## SrTiO3 (cubic perovskite): adjusting isotropic strain to reach a set shortest interatomic distance

This search aimed to find the isotropic strain that brings the shortest interatomic distance of SrTiO3 (cubic perovskite) to 1.979 Å, within 0.003 Å. All runs used PBE in the unnamed code. Calculations could be set up at 0, +0.6, +1.2, +1.8, +2.4 and +3 % and at no other settings.

We started at 0 %, which gave 1.968 Å.

Because stretching the lattice lengthens the bonds and the last result was too low, the next setting followed directly: +1.8 %. Its run gave 2.004 Å.

Following a straight line through the last two points, the target should be reached near +0.55 %. We used +0.6 %, the nearest available setting, and obtained 1.980 Å.

This was close enough to 1.979 Å, which ended the search after three runs.